The aim was to find the share of Hg replaced by Mg at which the lattice parameter a of HgTe (zinc blende) reached 6.479 Å within 0.003 Å. This was determined from WC calculations in SIESTA 5.4.2. The grid of settings comprised 0, 25, 50, 75 and 100 % only.

The initial setting was 25 %, giving 6.520 Å.

The value was too high. To establish which way to proceed, a second run was carried out at 75 %, with the result 6.488 Å.

According to a linear estimate based on the last two runs, the target lay at about 89 %. The next run was therefore made at 100 %, giving 6.479 Å.

The value was within the tolerance, and the search was complete after three runs.